**Tuning the band gap of SrF2 (fluorite) through the pressure**

The aim here is to find the pressure at which SrF2 (fluorite) has a band gap of 7.943 eV, to within 0.020 eV, using r2SCAN in VASP. The choice is restricted to the settings 0, 2, 4, 6 and 8 GPa, since runs are possible at these values only.

We start at 0 GPa, which gives 7.564 eV. Next came 4 GPa, which gave 7.825 eV. It was chosen because the first run, made at the outermost setting, had produced a value that was too low, leaving only the settings on one side. From a linear estimate based on the last two runs, the target lies at about 5.8 GPa. Running at 6 GPa, the nearest available setting, yields 7.940 eV. The result falls within the tolerance, which completes the search in three runs.